Using PET-MAD-S 1.6+D3(BJ) in UPET, I searched for the biaxial strain in the (001) plane at which the calculated mean nearest-neighbour distance of NaZnAs (P4/nmm) equals 2.6918 Å to within 0.0004 Å. Calculations can be carried out only at the following settings: -2.25, -1.5, -0.75 and 0 %.

The first run, at 0 %, gave 2.6950 Å. The value obtained so far was too high. Since stretching a crystal usually moves its atoms apart, I chose -0.75 % as the next setting, which gave 2.6927 Å. The result approached the target but did not reach it. Going on to -2.25 % gave 2.6841 Å. I next ran at -1.5 %, between -2.25 % and -0.75 %, whose results bracket the target. This gave 2.6906 Å. No available setting reached the target. The neighbouring settings -1.5 % and -0.75 % gave results on either side of 2.6918 Å, but neither fell within the tolerance. The closer of the two was -0.75 %, with 2.6927 Å, and a linear interpolation between them places the target at about -1.07 %.